Finding the biaxial strain in the (001) plane at which Ti2N (rutile) reaches a target density

For Ti2N (rutile), the biaxial strain in the (001) plane is sought at which the density comes to 4.926 g/cm³, with a tolerance of 0.007 g/cm³. Each run is a PET-OMat-S calculation in UPET. Calculations are available only at -1, -0.5, 0, +0.5 and +1 %.

The first run, at +0.5 %, gives 4.846 g/cm³.

It is known that stretching a crystal usually lowers its density. Given a result that is too low, the search continued with −0.5 %, which gave 4.921 g/cm³. With this result inside the tolerance, the search is complete.